Which biaxial strain in the (10-10) plane brings the volume per atom of Mg3As2 (P-3m1) to 21.239 Å³ within 0.050 Å³? PET-MAD-S 1.6+D3(BJ) runs in UPET decide it. Only -2, -1, 0, +1 and +2 % are available as settings.

The first setting, 0 %, gives 20.691 Å³. Because stretching a crystal usually gives it more volume and the current value is too low, +1 % is tried next. It gives 20.948 Å³. By a linear estimate the target lies at about +2.1 %. Next run at +2 %, the nearest setting: 21.213 Å³. The target of 21.239 Å³ is met within tolerance, so the search stops here.

All runs above are tabulated here in order of execution.

```
strain (%)  volume per atom (Å³)
0                         20.691
1                         20.948
2                         21.213
```